The task is to find the biaxial strain in the (0001) plane at which Ge2Sb2Te5 (P-3m1) has a mean nearest-neighbour distance of 2.946 Å, to within 0.001 Å. Calculations with LDA, run in CP2K, are used for this. The admissible settings are -2.25, -1.5, -0.75 and 0 %, and no values between them are computed.

A first calculation at 0 % gives 2.956 Å. The value so far is too high. Since stretching a crystal usually moves its atoms apart, the next setting is −1.5 %, which gives 2.939 Å. The last two results, joined by a straight line, meet the target at about −0.88 %. At −0.75 %, the available setting closest to this, the result is 2.946 Å. This meets the target of 2.946 Å within the tolerance. The search is complete.